Finding the pressure that gives TaSiSnC (Pmm2) the wanted lattice parameter b

Goal: the pressure that brings the lattice parameter b of TaSiSnC (Pmm2) to 3.02 Å, within 0.01 Å. Each run is a calculation with r2SCAN in GPAW 26.7.0. Runs are possible only at the following settings: 0, 2.5, 5, 7.5 and 10 GPa.

The first run, at 0 GPa, gives 3.11 Å. So far the result is too high. It is known that pressure usually shortens the lattice parameters. That points to 2.5 GPa as the next setting, and it gives 3.08 Å. A linear estimate from the last two points puts the target near 7.5 GPa. I run at 7.5 GPa, the closest setting, and get 3.02 Å. That is close enough to the target of 3.02 Å, and the search stops after three runs.